At which share of Th replaced by La does the density of ThCdIr (P-62m) come to 13.2 g/cm³, within 0.1 g/cm³? This is answered with calculations in VASP, using r2SCAN. The available settings are limited to 0, 33.3, 66.7 and 100 %.

The first setting tried is 100 %. The calculation gives 10.7 g/cm³.
The first run was made at a setting at one end of the range, and its value was too low, so only settings on one side remain. The next run therefore uses 33.3 %, which gives 12.3 g/cm³.
The last step moved toward the target but fell short. So the next setting is 0 %, further along. The result is 13.2 g/cm³.
That meets the target of 13.2 g/cm³. No further runs are needed.